Pressure as a control on the mean nearest-neighbour distance of Ca3TiAs2C (P-6m2)

Calculations with SevenNet-l3i5 in SevenNet 0.13.0 serve to locate the pressure at which Ca3TiAs2C (P-6m2) reaches a mean nearest-neighbour distance of 2.6297 Å, within 0.0030 Å. Only the settings 0, 1, 2 and 4 GPa were available for the runs.

Starting at 0 GPa, the calculation gives 2.6418 Å.

It is known that pressure usually brings the atoms closer together. With the current value too high, this points to 1 GPa, and the result there is 2.6280 Å.

With this value inside the tolerance, the search stops after two runs.

For exactly 2.6297 Å, interpolation between the runs gives about 0.88 GPa.